Suppose we need a crystal with a band gap of 1.010 eV, within 0.060 eV, and we have 9 crystals that contain selenium to choose from. The band gap is calculated with PBEsol in ABINIT, one candidate at a time.

We can draw on earlier calculations here, since they give the formation energy of every candidate. The table that follows summarizes them.

<table>
<tr><th>candidate</th><th>formation energy (eV/atom)</th></tr>
<tr><td>GaCuSeO (R3m)</td><td>-0.5955</td></tr>
<tr><td>Zn6Be2TeSeS6 (Pm)</td><td>-0.7143</td></tr>
<tr><td>GeSb2Te3Se (Imm2)</td><td>-0.0524</td></tr>
<tr><td>MgZn4Se2S3 (R3m)</td><td>-0.8626</td></tr>
<tr><td>In2TeSe (P4/mmm)</td><td>-0.1458</td></tr>
<tr><td>CdPbSeS (R3m)</td><td>-0.5246</td></tr>
<tr><td>Zn3Cd3SeS5 (P3m1)</td><td>-0.6824</td></tr>
<tr><td>Be4TeSe3 (P-43m)</td><td>-0.6597</td></tr>
<tr><td>ZnCdTeSe (P3m1)</td><td>-0.4211</td></tr>
</table>

Earlier work on crystals that contain selenium shows a trend that helps here, since a higher formation energy tends to come with a smaller band gap. Following this trend, we can pick the next candidate more sensibly.

We begin with GaCuSeO, whose band gap comes out as 0.000 eV. This is too low, so we next try a crystal with a lower formation energy: MgZn4Se2S3, whose formation energy is -0.8626 eV/atom. It gives 1.615 eV. Estimate by straight line: formation energy ≈ -0.7625 eV/atom. Next Zn6Be2TeSeS6 (-0.7143 eV/atom): 0.921 eV. This is where the search finishes, and it finishes without finding the crystal we wanted. From what we have learned so far, and following the rule behind the search, its formation energy ought to fall between -0.8626 eV/atom and -0.7143 eV/atom. None of the remaining candidates has a formation energy in that interval, so no further runs are needed. For reference, the best result came from Zn6Be2TeSeS6, at 0.921 eV.